# Screening of crystals that contain sulfur by volume per atom

A volume per atom of 25.19 Å³, within 0.20 Å³, is the target of this search among 13 crystals that contain sulfur. For each candidate, the volume per atom is obtained from a separate rev-vdW-DF2 calculation in VASP 6.6.1.

The following table gives the known mean atomic mass of every candidate.

```
candidate,mean atomic mass (u)
Ti2TeS3 (P3m1),53.3
Sn3Se2S4 (Cm),71.4
AsS (rock salt),53.5
TiSn4Se2S8 (P3m1),62.5
Hg4Se3S (P-1),133.9
Re2Mo2Se7S (Cm),95.8
Mo4Te5SeS2 (Cm),97.1
BePbSeS (P-6m2),81.8
Ti2Te3S (P3m1),85.1
TiWS4 (R3m),60.0
Sc4Te3S3 (Cm),65.9
GeSn2Se4S2 (P3m1),76.7
ReSnTe2S2 (Pmn2_1),104.0
```

Among crystals that contain sulfur, earlier results show that the volume per atom is mostly larger where the mean atomic mass is higher. The candidates are chosen with this in mind.

1. The search starts with GeSn2Se4S2, which gives 24.09 Å³.
2. A higher mean atomic mass is sought in the next candidate because the last result lies below the target. This leads to Ti2Te3S, with 85.1 u, which gives 25.20 Å³.

The search ends here, since this crystal reaches the target of 25.19 Å³ within the tolerance after two runs.